Mg2Sn (antifluorite): pressure needed for a given lattice parameter a

Target: lattice parameter a of 6.77 Å for Mg2Sn (antifluorite), within 0.01 Å. Setting to vary: pressure. Calculations with WC in SIESTA. The available settings are 0, 2, 4, 6 and 8 GPa. Nothing in between can be run.

Initial setting 2 GPa. Got 6.68 Å.

Value too low at this point. Pressure usually shortens the lattice parameters, so we try 0 GPa next. The run gives 6.77 Å.

The result is within the tolerance. The search is finished after two runs.